This section describes a search among 16 crystals that contain niobium for one whose volume per atom equals 11.7 Å³, within 0.3 Å³. Each candidate is calculated individually with HSE06 in the unnamed plane-wave code. The table below gives the known mean atomic mass of every candidate.

```
candidate	structure	mean atomic mass (u)
NbN	rock salt	53.5
Nb3Mo	Fm-3m	93.7
TiNbSi2Ge2	F222	57.0
NbAl5Rh4	P4/mmm	63.9
NbW4Mo	C2/m	154.0
Ta2NbCN2	Pm	82.5
Nb2Al3Ni	P6_3/mmc	54.2
Nb2AlC	R-3m	56.2
NbRu3	P6_3/mmc	99.0
NbO2	I4_1/a	41.6
Hf5NbB4	P4/m	102.9
Ti3NbGe2	I4mm	63.6
TaNb6	I4/mmm	105.5
TiNb2CN2	I4/mmm	45.6
Hf3Nb3B4	Amm2	85.7
Ti3Nb3SiGe2	P-62m	66.2
```

For crystals that contain niobium, previous results indicate that the volume per atom is mostly larger where the mean atomic mass is higher. The next candidate is chosen on this basis.

1. For NbW4Mo, the first crystal considered, the calculation gives 16.0 Å³.
2. Being above the target, this result points to a crystal with a lower mean atomic mass. NbRu3, whose mean atomic mass is 99.0 u, gives 14.3 Å³.
3. The target has been exceeded, which calls for a lower mean atomic mass. The next candidate is NbAl5Rh4, with 63.9 u, and the result is 13.8 Å³.
4. This is too high, so a crystal with a lower mean atomic mass is chosen next: NbO2, with a mean atomic mass of 41.6 u. It gives 11.6 Å³.

This crystal meets the criterion, and no further candidates need to be examined.